Among 12 crystals of space group Cm that contain selenium, one with a band gap of 0.575 eV (tolerance 0.030 eV) is sought. Each candidate is calculated in turn at the LDA level in GPAW. The input structures were relaxed with r2SCAN prior to this work.

The table below gives the mean atomic mass for each candidate.

\begin{tabular}{lr}
\hline
candidate & mean atomic mass (u) \\
\hline
ScAl2InSe6 & 68.76 \\
Li3AlGa2Se3S3 & 43.36 \\
ZnGaAuSe3 & 94.83 \\
Cu2HgGeTeSeS2 & 83.88 \\
ZnCd5SeS5 & 72.23 \\
In4TeSe2S & 97.11 \\
GaAgHg2Se3S & 105.97 \\
Al2GaCd3As3Se3 & 76.88 \\
HgCdSe2 & 117.74 \\
Pb6Te3Se2S & 151.33 \\
Sn4Se5S3 & 80.49 \\
ZnCd2Se2S & 80.03 \\
\hline
\end{tabular}

Earlier results show that band gaps of crystals of space group Cm that contain selenium mostly fall as their mean atomic masses rise. The choice of candidates follows this. The search starts with ZnGaAuSe3, which gives 0.000 eV. Below target. Next is Li3AlGa2Se3S3, with a lower mean atomic mass (43.36 u). Result: 0.715 eV. Too high. Moving to a higher mean atomic mass, the next run is ScAl2InSe6 (mean atomic mass 68.76 u), with a result of 0.797 eV. With ScAl2InSe6 the deviation increased, against the expected trend. The mean atomic mass alone does not account for the result, so further runs follow. Since the value is above the target, Cu2HgGeTeSeS2 is chosen next for its higher mean atomic mass of 83.88 u. It yields 0.000 eV. Fitting a straight line to the last two points, the target corresponds to a mean atomic mass near 72.97 u. ZnCd5SeS5, at 72.23 u, is the nearest candidate left and yields 0.774 eV. A straight line through the last two results puts the target at a mean atomic mass of about 75.23 u. Of the remaining candidates, Al2GaCd3As3Se3 comes nearest (76.88 u), and it gives 0.589 eV. This meets the target of 0.575 eV, so the search ends with this crystal after six runs.